Here we have 10 films that contain boron, and we want the one whose electron affinity is 4.20 eV, give or take 0.09 eV. The electron affinity of each candidate gets calculated with PBEsol in Quantum ESPRESSO, one after the other. The table below lists the mean nearest-neighbour distance of each candidate, known from earlier calculations.

| candidate | crystal structure | film | mean nearest-neighbour distance (Å) |
|---|---|---|---|
| LaBO3(010) | Pnma | 10.2 Å | 1.571 |
| Al2B3N5(100) | C2 | 6.3 Å | 1.534 |
| BN(11-20) | wurtzite | 3.8 Å | 1.458 |
| AlGaB2N4(11-20) | P3m1 | 5.7 Å | 1.551 |
| Al2In2BAs5(010) | Cm | 6.0 Å | 2.338 |
| B4PN3(010) | Cm | 6.8 Å | 1.564 |
| Al3B5Sb2N10(11-20) | – | 7 Å, Sb at the surface | 1.619 |
| B5Sb2AsP2(11-20) | R3m | 6.9 Å | 2.005 |
| B3P2N(110) | – | 10 Å, N at the surface | 1.765 |
| Al3B5As2N10(11-20) | – | 7 Å, As at the surface | 1.612 |

Going by earlier results for films that contain boron, those whose mean nearest-neighbour distance is larger mostly have an electron affinity that is larger. That steers the next pick.

First up is Al3B5As2N10(11-20), at 3.60 eV. Below the target. Next is B3P2N(110), whose mean nearest-neighbour distance is larger at 1.765 Å, giving 4.28 eV. Here we have it: this crystal is the one we wanted.